### Screening of crystals of space group R32 by band gap

To find a band gap of 5.7 eV within 0.2 eV among 12 crystals of space group R32, the candidates are calculated one by one with PBE in CP2K 2026.2. The table below lists the volume per atom of every candidate, taken from earlier calculations.

| candidate | volume per atom (Å³) |
|---|---|
| ScFeO3 | 11.262 |
| IrRu5 | 13.883 |
| Si5Sn | 18.001 |
| BaSc2HfO6 | 13.565 |
| CO2 | 9.413 |
| AlGaO3 | 9.460 |
| ScGaO3 | 11.074 |
| ScInO3 | 12.688 |
| LuInO3 | 13.760 |
| GaInTe3 | 31.568 |
| ScAlO3 | 10.316 |
| PtRu5 | 14.063 |

Among crystals of space group R32, a larger volume per atom mostly goes with a smaller value of band gap, according to earlier results. The search makes use of this.

The calculation for ScAlO3, taken first, yields 4.3 eV. Too low a value calls for a smaller volume per atom, so CO2 (9.413 Å³) follows. It gives 5.7 eV. With this result the search for a crystal matching 5.7 eV is complete.